To find which of 10 crystals of space group I4/mmm that contain oxygen reaches a volume per atom of 10.642 Å³ within 0.400 Å³, the volume per atom is calculated for one candidate after another with SevenNet-0 in SevenNet. For all candidates, the mean atomic mass is known beforehand:

| candidate | mean atomic mass (u) |
|---|---|
| Ce2SbO2 | 86.80 |
| Ba2CaNb4PbO12 | 54.28 |
| K2LaScNb4O12 | 41.28 |
| NbPb2O4 | 81.61 |
| Ba3SeO2 | 87.16 |
| Ba2ZrO4 | 61.41 |
| Mg6CdO7 | 26.45 |
| Sr2MoO4 | 47.88 |
| Ba4Hf2TiNbO12 | 61.95 |
| Zr2HfO6 | 50.77 |

Trend from earlier results, limited to crystals of space group I4/mmm that contain oxygen: higher mean atomic mass, mostly larger volume per atom. Candidates are picked accordingly.

1. The search starts with Ba3SeO2, which gives 28.274 Å³.
2. To bring the value down, Mg6CdO7 is taken next, with a lower mean atomic mass of 26.45 u. It gives 10.420 Å³.

It matches the target of 10.642 Å³. Search complete after two runs.